Target transverse speed of sound in crystals that contain arsenic

This search looks for a transverse speed of sound of 2.9 km/s, within 0.1 km/s, among 13 crystals that contain arsenic. Each candidate is calculated in turn, using PET-OMat-S in UPET.

Candidates and their known mean atomic mass:

```json
[
  {"candidate": "Ga2InAs3", "structure": "P6_3mc", "mean atomic mass (u)": 80},
  {"candidate": "Al2Ga3SbAs3P", "structure": "Cm", "mean atomic mass (u)": 64},
  {"candidate": "In2AsP", "structure": "R-3m", "mean atomic mass (u)": 84},
  {"candidate": "Al6Ag2As3PTe4", "structure": "Fmm2", "mean atomic mass (u)": 71},
  {"candidate": "Al3In2As5", "structure": "R3m", "mean atomic mass (u)": 69},
  {"candidate": "Ga4SbAs3", "structure": "P6_3mc", "mean atomic mass (u)": 78},
  {"candidate": "AlGa2AsN2", "structure": "Pm", "mean atomic mass (u)": 45},
  {"candidate": "TaGaCd2As4", "structure": "Pmm2", "mean atomic mass (u)": 97},
  {"candidate": "Al4AsP3", "structure": "P-43m", "mean atomic mass (u)": 34},
  {"candidate": "AlGa5Sb3As2P", "structure": "Pm", "mean atomic mass (u)": 77},
  {"candidate": "Ta4As3P", "structure": "C2", "mean atomic mass (u)": 122},
  {"candidate": "AlGa2SbAs2", "structure": "Cm", "mean atomic mass (u)": 73},
  {"candidate": "B12AsP", "structure": "R3m", "mean atomic mass (u)": 17}
]
```

For crystals that contain arsenic, earlier results link the two properties. Those with a higher mean atomic mass mostly have a lower transverse speed of sound. The next candidate is chosen on this basis.

The first candidate is TaGaCd2As4. Its transverse speed of sound comes out as 1.5 km/s.

This falls short. The next candidate, Al6Ag2As3PTe4, has a lower mean atomic mass of 71 u. Its result is 2.2 km/s.

A straight line through the last two results points to a mean atomic mass of about 45 u. So AlGa2AsN2, with 45 u, is next. This gives 3.1 km/s.

The result is above the target. Next is Al2Ga3SbAs3P, whose mean atomic mass is higher, at 64 u. It gives 2.9 km/s.

This crystal meets the target of 2.9 km/s. The search ends here.